# BiSbTe3 (single layer): strain along the line at right angles to a shortest lattice vector under uniaxial stress required for a given electron affinity

We look for the strain along the line at right angles to a shortest lattice vector under uniaxial stress at which BiSbTe3 (single layer) has an electron affinity of 4.326 eV, within 0.009 eV. The runs use PBEsol in VASP 6.6.1. Admissible settings: -1.5, -0.75, 0, +0.75 and +1.5 %. No intermediate values can be computed.

At 0 %, the first run yields 4.397 eV.

The value lies above the target. With only one run, the direction is unknown, so −0.75 % is tried next. It yields 4.357 eV.

The linear estimate from the last two runs is about −1.33 %. The next run is at the nearest setting, −1.5 %, and gives 4.326 eV.

The deviation from the target 4.326 eV is within the tolerance. The search ends here.